Search over pressure for a given volume per atom of TiNiSn (half-Heusler)

The aim is to find the pressure at which the volume per atom of TiNiSn (half-Heusler) reaches 16.59 Å³, within 0.04 Å³. This is determined from r2SCAN calculations in GPAW 26.7.0. No runs can be made at settings other than 0, 2.5, 5 and 7.5 GPa.

A first run at 0 GPa yields 17.15 Å³. The value so far is too high. Since pressure lowers the volume per atom, the next setting is 5 GPa, which gives 16.58 Å³. With 16.58 Å³ at 5 GPa, the target is reached. In total, two runs were needed.